A survey of crystals of space group Cm for a chosen Debye temperature

The aim is to identify one of 11 crystals of space group Cm with a Debye temperature of 235.02 K, accurate to 10.00 K, and PET-OMat-S calculations in UPET are carried out candidate by candidate.

The table below lists the mean nearest-neighbour distance of each candidate, taken from earlier calculations.

```
candidate    mean nearest-neighbour distance (Å)
TiReSnTe6                                   2.77
Si7Ge8C                                     2.30
Al2GaP2N                                    2.09
Si7GeSn4                                    2.48
Sc2AlGaN4                                   2.12
Be6TeSe5                                    2.25
MnZnS2                                      2.37
Al2GaSbP2                                   2.43
W2P3N                                       2.05
Al3Ga3Sb2N4                                 2.08
GaIn4Sb2As3                                 2.65
```

The choice of candidates was guided by earlier results for crystals of space group Cm, in which a larger mean nearest-neighbour distance is mostly accompanied by a lower Debye temperature.

1. The search starts with Al2GaSbP2, for which the calculation gives 381.41 K.
2. As the result exceeds the target, the search turns to a crystal with a larger mean nearest-neighbour distance, namely GaIn4Sb2As3 (2.65 Å), and obtains 222.39 K.
3. Since the target is undershot, the next candidate is Si7GeSn4, whose mean nearest-neighbour distance is smaller at 2.48 Å, and it returns 327.14 K.

After three runs, the search ends without a match. Both the accumulated results and the selection rule point to a mean nearest-neighbour distance between 2.48 Å and 2.65 Å for the sought crystal, but no remaining candidate lies in this range, and the nearest result, 222.39 K, belongs to GaIn4Sb2As3.